## Finding the share of Te replaced by Se that gives Ge2SnTe3 (Cm) the wanted mean nearest-neighbour distance

Our question is this: which share of Te replaced by Se brings the mean nearest-neighbour distance of Ge2SnTe3 (Cm) to 2.7357 Å, to within 0.0030 Å? To find out, we run calculations with PBEsol in the unnamed code. Only the settings 0, 33.3, 50, 83.3 and 100 % can be used for the runs, so we have to pick from this list.

The first run, at 100 %, gives 2.6783 Å. Here is what we know so far: the first run used the end of the range, and its value is too low. The remaining settings all lie on one side of it. Trying 50 % next, we get 2.7257 Å.

A linear estimate based on the last two runs points to about 39 %. At 33.3 %, the nearest available setting, the result is 2.7412 Å. Between 33.3 % and 50 % there are no other settings to try, and the target of 2.7357 Å falls between their results. Neither result is within the tolerance, though. The best we have is 33.3 %, at 2.7412 Å. A straight-line estimate puts the target at about 39 %.